# A target minimum direct gap among crystals that contain beryllium

Among 9 crystals that contain beryllium, we search for one whose minimum direct gap is 4.885 eV within 0.200 eV. The candidates are calculated one by one with PBE, using GPAW 26.7.0. Before these calculations, the structures were relaxed with a different method, r2SCAN. The mean atomic mass is known beforehand for all candidates and is given in the following table.

```
candidate          mean atomic mass (u)
BeF2 (P3_121)                        16
BeO (P4_2/mnm)                       13
Zn2BeSeS2 (Imm2)                     47
BeS (P4_2/mnm)                       21
Be4Se3S (P-43m)                      38
Be3CdTe2S2 (Cmm2)                    57
BeAl2P2S (P-6m2)                     26
BeF2 (fluorite)                      16
BeSe (P4_2/mnm)                      44
```

In crystals that contain beryllium, as earlier results show, the minimum direct gap mostly decreases as the mean atomic mass becomes higher. This served as our guide in the search.

We start with BeF2 (fluorite), which gives 7.420 eV.

To bring the value down, we take BeAl2P2S, which has a higher mean atomic mass (26 u). This gives 1.069 eV.

A straight-line estimate through the latest two results gives a mean atomic mass of about 20 u. Of the candidates not yet calculated, BeS lies nearest, at 21 u, and yields 4.897 eV.

Since this crystal meets the target, we stop here.